Screening crystals of space group Cm by formation energy

Among 11 crystals of space group Cm, we want one whose formation energy is -0.7599 eV/atom, within 0.0400 eV/atom. The formation energy comes from PET-MAD-S 1.6 calculations in UPET, one crystal at a time.

For each candidate, the volume per atom is known from earlier work. Here are the values.

```
candidate     volume per atom (Å³)
Al5InN6                      11.19
MgZnHg6Se2S6                 25.69
ZnGe2SnN4                    13.42
GePb2C                       24.45
GaIn2BiSb2                   33.93
In4SbAsP2                    28.52
InB5N6                        7.86
LiSbSe2                      24.40
Y3Ga2InN6                    12.76
ScAl2GaSb4                   31.07
Nb3AsP2                      16.50
```

Among crystals of space group Cm, the formation energy is mostly higher where the volume per atom is larger. This is known from earlier results. We choose candidates with it in mind.

For Al5InN6, the first candidate, the formation energy is -1.3520 eV/atom. The result is too low. Next comes a crystal with a larger volume per atom. We take Nb3AsP2 (16.50 Å³) and get -1.0030 eV/atom. Too low. We move to a larger volume per atom and choose LiSbSe2, whose volume per atom is 24.40 Å³. The result is -0.7076 eV/atom. The target was -0.7599 eV/atom. Based on the results and the rule behind the search, the volume per atom of the wanted crystal should lie between 16.50 Å³ and 24.40 Å³. No candidate left to try has a volume per atom there. The nearest value came from LiSbSe2: -0.7076 eV/atom.